This search uses PBEsol in the unnamed plane-wave code to find the biaxial strain in the (0001) plane at which Zn6Te3SeS2 (P31m) reaches a volume per atom of 24.23 Å³ within 0.05 Å³. Keep in mind that the search is limited to the settings -1.6, -0.8, 0, +0.8 and +1.6 %, because runs can only be carried out at these.

We begin at -1.6 % and obtain 23.42 Å³. The result so far is too low. Since stretching a crystal usually gives it more volume, the next setting should lie on the side that corrects this, so we ran 0 %, which gave 23.96 Å³.

A straight line through the last two runs reaches the target at about +0.80 %. The nearest available setting is +0.8 %, which gives 24.24 Å³. This result meets the target within the tolerance, so we stopped the search at this point.